The task is to find, among 9 crystals of space group P4/mbm that contain silicon, one whose lattice parameter a is 6.6432 Å within 0.0300 Å. Calculations use PBEsol in the unnamed code, one crystal at a time.

The table gives the known mean atomic mass for every candidate.

```
candidate  mean atomic mass (u)
Hf3Si2                      118
Ti2IrSi2                     69
TiNb2Si2                     58
Ti2RuSi2                     51
Zr2TaSi2                     84
Sc2AlSi2                     35
Zr2NbSi2                     66
TiTa2Si2                     93
Ti2VSi2                      41
```

Earlier results for crystals of space group P4/mbm that contain silicon show that those with a higher mean atomic mass mostly have a larger lattice parameter a. This guides the choice here.

Calculated first, Sc2AlSi2 has a lattice parameter a of 6.5457 Å. That is too low, so a crystal with a higher mean atomic mass is next: Ti2VSi2, at 41 u. It gives 6.4300 Å. Ti2VSi2 goes the wrong way despite its mean atomic mass. Other factors count too, and the search continues. To bring the value up, TiNb2Si2 follows, whose mean atomic mass of 58 u is higher. Result: 6.6361 Å. That matches the target of 6.6432 Å, so this is the crystal sought. The search ends after three runs.